Tuning Ru2Si3 (P-4c2) to a set volume per atom through the strain along [001] under uniaxial stress

Question: at which strain along [001] under uniaxial stress does the volume per atom of Ru2Si3 (P-4c2) reach 13.54 Å³, within 0.01 Å³? Calculations with PBEsol in VASP answer it. Runs are available only at -4.5, -3, -1.5 and 0 %.

First run: 0 %, giving 13.62 Å³. So far the value is too high. The search moves to -1.5 % because stretching a crystal usually gives it more volume. Result: 13.54 Å³. That is close enough to 13.54 Å³. Search done after two runs.